Screening films with (100) faces by surface energy

This report follows a search among 11 films with (100) faces. The target is a surface energy of 1.358 J/m² within 0.100 J/m², and we calculate each candidate with PET-OMat-S+D3(BJ) in UPET.

The candidates and their mean nearest-neighbour distances, known from earlier calculations, appear in the table.

| candidate | crystal structure | film | mean nearest-neighbour distance (Å) |
|---|---|---|---|
| GaIn2Sb3(100) | I-4m2 | 6.8 Å | 2.77 |
| MgSiN2(100) | Pna2_1 | 10.6 Å | 1.78 |
| ZrO2(100) | P4_2/nmc | 10.7 Å | 2.04 |
| Ga3SbAsP(100) | Imm2 | 10.1 Å | 2.45 |
| In2PN(100) | Pmn2_1 | 7.6 Å | 2.23 |
| ZnCl2(100) | Pna2_1 | 6.4 Å | 2.26 |
| K2NiAs2(100) | Cmcm | 9.6 Å | 2.72 |
| TaNbP2(100) | Imm2 | 8.3 Å | 2.48 |
| MgCd4TeS4(100) | I-4m2 | 6.4 Å | 2.51 |
| YSc4N5(100) | C2/m | 14.1 Å | 2.15 |
| SnO2(100) | rutile | 7.2 Å | 2.05 |

Among films with (100) faces, a larger mean nearest-neighbour distance mostly goes with a lower surface energy, according to earlier results. The search uses this to pick candidates. We start with GaIn2Sb3(100), which gives 0.576 J/m². The result is too low, so we move to a crystal with a smaller mean nearest-neighbour distance: MgCd4TeS4(100), with 2.51 Å. It gives 0.552 J/m². This time the rule of thumb fails: MgCd4TeS4(100) moves the result away from the target. We keep in mind that mean nearest-neighbour distance is not all that counts and go on. We are below the target and move to a smaller mean nearest-neighbour distance: ZnCl2(100), at 2.26 Å, yields 0.244 J/m². The result for ZnCl2(100) moves away from the target, against the rule of thumb, so mean nearest-neighbour distance does not decide everything. We continue the search. We are below the target and move to a smaller mean nearest-neighbour distance: ZrO2(100), at 2.04 Å, yields 1.418 J/m². This is the crystal in question, and the search ends after four runs.